# Searching crystals of space group P-3m1 for a set formation energy

We searched 12 crystals of space group P-3m1 for a formation energy of -0.279 eV/atom within 0.030 eV/atom, running PW91 in VASP on one candidate at a time. The table below lists the volume per atom of each candidate from earlier calculations.

```
candidate,volume per atom (Å³)
Si2Sn,24.896
Ti3Nb3Al2C4,13.149
AlCo2Si2,12.415
Al2CuRu3,13.419
TiAl,16.915
TiAl2Ru3,13.946
NbAl2Ru3,14.492
Cu2AuBi3,23.482
ZrTiMo4N6,10.387
TiAg,17.617
Cu2AuSn3,20.836
AlIr2Si2,15.134
```

We relied on a trend seen earlier for crystals of space group P-3m1, where those with a larger volume per atom mostly also had a higher formation energy.

First, Ti3Nb3Al2C4 was calculated and gave -0.759 eV/atom. The result was below the target, so Cu2AuSn3 came next, at a larger volume per atom of 20.836 Å³. It gave -0.090 eV/atom. The linear estimate pointed to a volume per atom of about 18.664 Å³. Among the remaining candidates, TiAg was nearest with 17.617 Å³, and it gave 0.036 eV/atom. The result for TiAg moved away from the target, against the rule of thumb, so the volume per atom was not all that counted. The search went on. Since the result was too high, we chose Al2CuRu3, with a smaller volume per atom of 13.419 Å³. It gave -0.270 eV/atom. It met the target of -0.279 eV/atom, so no further crystals were examined.